This search looks for the pressure that brings the lattice parameter a of Si2GeN4 (R3m) to 5.4929 Å, to within 0.0030 Å, using LDA calculations in VASP. Runs are available only at the following settings: 0, 2.5, 5, 7.5 and 10 GPa.

At 0 GPa, the first run yields 5.5513 Å. It is known that pressure usually shortens the lattice parameters. As the value so far is too high, 2.5 GPa is the appropriate next setting. It yields 5.5357 Å.

Drawing a straight line through the last two results puts the target near 9.4 GPa. The next run uses 10 GPa and gives 5.4922 Å. The result matches the target 5.4929 Å within the tolerance, so no further runs are needed.